This search finds the biaxial strain in the (11-20) plane for which the volume per atom of GaAlP2 (R3m) equals 19.31 Å³ within 0.03 Å³. Calculations: LDA, VASP 6.6.1. Calculations exist for -2.25, -1.5, -0.75 and 0 % and for no other settings.

The first run, at −0.75 %, gives 19.70 Å³.

The value so far is too high. Since stretching a crystal usually gives it more volume, the next setting is −1.5 %. It gives 19.50 Å³.

A straight line through the last two points gives about −2.21 %. The nearest available setting is −2.25 %. It yields 19.31 Å³.

That is close enough to 19.31 Å³. The search stops after three runs.